The question is at which shear strain between [110] and [001] the band gap of GaP (zinc blende) reaches 2.066 eV, within 0.020 eV. Calculations with HSE06@PBE in GPAW answer it. The crystal structures had been relaxed beforehand with PBEsol. No settings other than 0, +1.5, +3 and +4.5 % were accessible to the calculations.

At 0 %, the first run yields 2.248 eV.

The value from the first run, made at an extreme setting, exceeds the target. With the search thus confined to one side, +1.5 % follows and gives 2.170 eV.

A straight line through the last two runs reaches the target at about +3.5 %. The nearest available setting, +3 %, gives 2.066 eV.

With this value inside the tolerance, no further runs are needed.